We want the mean nearest-neighbour distance of Cd3HgSeS3 (Pm) to come to 2.5350 Å, give or take 0.0020 Å, by changing the strain along [001] under uniaxial stress. Each run is a calculation with Stillinger-Weber in LAMMPS. Only the following settings are available for runs: -1.5, 0, +1.5 and +3 %.

At 0 %, the starting point, the result is 2.5407 Å. Because stretching a crystal usually moves its atoms apart, a result that is too high points toward −1.5 %. Running at −1.5 %, we obtain 2.5301 Å. The available settings −1.5 % and 0 % are neighbours, and the target of 2.5350 Å lies between their results, yet neither result is within the tolerance. The closest of the two is −1.5 %, with 2.5301 Å. A straight line between the two results reaches the target at about −0.8 %.